Calculations with PBEsol (unnamed code) were run on one candidate after the other to find which of 10 crystals with the hcp structure has a product of resistivity and mean free path of 11.68 ×10⁻¹⁶ Ω m², with a tolerance of 0.40 ×10⁻¹⁶ Ω m². Each candidate's volume per atom has been obtained in earlier calculations. The values are summarised in the following table.

| candidate | volume per atom (Å³) |
|---|---|
| Al | 16.3 |
| Hf | 21.6 |
| Cu | 11.3 |
| Na | 36.4 |
| Rh | 13.6 |
| K | 71.1 |
| Pt | 15.1 |
| Cd | 21.1 |
| Os | 13.9 |
| Y | 31.4 |

Earlier results for crystals with the hcp structure show that those with a larger volume per atom mostly have a larger product of resistivity and mean free path. This trend guided the choice of candidates. First in line is K, yielding 21.68 ×10⁻¹⁶ Ω m². Too high. A crystal with a smaller volume per atom is chosen, Na (36.4 Å³), and gives 13.92 ×10⁻¹⁶ Ω m². From a straight line through the two most recent results, the target corresponds to a volume per atom of roughly 26.4 Å³. The nearest remaining candidate, Hf (21.6 Å³), gives 13.61 ×10⁻¹⁶ Ω m². The value lies above the target. The search therefore moves to Pt, whose volume per atom of 15.1 Å³ is smaller, and obtains 3.87 ×10⁻¹⁶ Ω m². A linear estimate from the last two results places the target near a volume per atom of 20.3 Å³, so Cd, at 21.1 Å³ the closest among those left, is calculated next. It yields 11.96 ×10⁻¹⁶ Ω m². This matches 11.68 ×10⁻¹⁶ Ω m² within the tolerance, and the search ends with this crystal.